Which of 14 crystals of three elements has an effective hole mass of 1.12 mₑ, give or take 0.08 mₑ? To answer this, we calculate the effective hole mass of one candidate after another, using PBE in GPAW 26.7.0 with local orbitals.

Earlier calculations already give the band gap for each candidate, as listed in the following table.

```json
[
  {"candidate": "SiTeO4", "structure": "Cmmm", "band gap (eV)": 0.323},
  {"candidate": "Zn2TeS", "structure": "P-4m2", "band gap (eV)": 0.938},
  {"candidate": "SnTeO4", "structure": "Cmmm", "band gap (eV)": 0.517},
  {"candidate": "Cu3BiS3", "structure": "P2_12_12_1", "band gap (eV)": 0.607},
  {"candidate": "Ta3SbO10", "structure": "Pm", "band gap (eV)": 1.354},
  {"candidate": "Mg5Te3Se2", "structure": "Cm", "band gap (eV)": 1.887},
  {"candidate": "SnSiO4", "structure": "I4_1md", "band gap (eV)": 1.892},
  {"candidate": "MgSn5O6", "structure": "Cm", "band gap (eV)": 1.179},
  {"candidate": "AlIn4P5", "structure": "Imm2", "band gap (eV)": 0.872},
  {"candidate": "Mg4Te3Se", "structure": "P3m1", "band gap (eV)": 1.843},
  {"candidate": "TiSiO4", "structure": "R-3m", "band gap (eV)": 3.109},
  {"candidate": "Cd5Pb3Te8", "structure": "Cm", "band gap (eV)": 1.014},
  {"candidate": "Zn3Cd5Te8", "structure": "Cm", "band gap (eV)": 0.686},
  {"candidate": "SnSiO4", "structure": "R-3m", "band gap (eV)": 1.503}
]
```

For crystals of three elements, earlier results suggest that a larger band gap mostly goes with a larger effective hole mass. This trend helps us decide which candidate to try next.

Our first choice is AlIn4P5. Its effective hole mass is 0.17 mₑ. The result lies below the target. Following the rule of thumb, we pick a crystal whose band gap is larger, namely Mg5Te3Se2 (1.887 eV), and obtain 0.67 mₑ. A straight line through the last two results puts the target at a band gap of about 2.801 eV. Nearest remaining: TiSiO4 (3.109 eV), which gives 1.10 mₑ. The search among the crystals is complete, since this one meets the target of 1.12 mₑ.